# Adjusting the biaxial strain in the (010) plane to bring SnS (Pnma) to a target minimum direct gap

The task is to find the biaxial strain in the (010) plane for which the minimum direct gap of SnS (Pnma) equals 1.797 eV, allowing 0.020 eV. Runs are done with mBJ in VASP 6.6.1. Structures were relaxed beforehand with r2SCAN. Calculations are limited to the settings -2.4, -1.2, 0, +1.2 and +2.4 %.

At 0 % the result is 1.597 eV. The value is too low, but a single run gives no direction. Tried −1.2 % next and got 1.524 eV. A straight line through the last two runs reaches the target at about +3.3 %. Nearest available setting is +2.4 %, which gives 1.792 eV. This is close enough to 1.797 eV, so the search ends here, after three runs.

Each of the runs above appears in the following table, in chronological order.

```
strain (%),minimum direct gap (eV)
0,1.597
-1.2,1.524
2.4,1.792
```